The target is a longitudinal speed of sound of 7.027 km/s, with a tolerance of 0.200 km/s, and the candidates are 8 crystals of space group R-3m. Their longitudinal speed of sound is calculated one by one with PBEsol in VASP.

Earlier calculations provide the volume per atom of each candidate, and the table below summarises them.

```
candidate   volume per atom (Å³)
Sr2HN                      19.27
RbYTe2                     36.00
CsYTe2                     37.89
KYTe2                      34.32
Lu2YB6                     11.23
Sc2Al2InN5                 10.31
Cu3AgO2                    13.77
YSc2InN4                   12.30
```

For crystals of space group R-3m, it is known from earlier results that the volume per atom and the longitudinal speed of sound mostly move in opposite directions: those with a larger volume per atom tend to have a lower longitudinal speed of sound. This served as a guide in choosing. As a starting point, KYTe2 is calculated, giving a longitudinal speed of sound of 3.428 km/s. The value falls short of the target, and the search therefore moves to a smaller volume per atom. For Cu3AgO2, with a volume per atom of 13.77 Å³, the result is 3.940 km/s. As this is below the target, the next candidate is Sc2Al2InN5, whose volume per atom of 10.31 Å³ is smaller. Its calculation yields 8.898 km/s. A linear estimate from the two most recent results places the target near a volume per atom of 11.62 Å³. Among the crystals left, Lu2YB6, with 11.23 Å³, is closest and yields 7.083 km/s. Since this lies within the tolerance, the crystal in question is the one sought, and the search stops after four runs.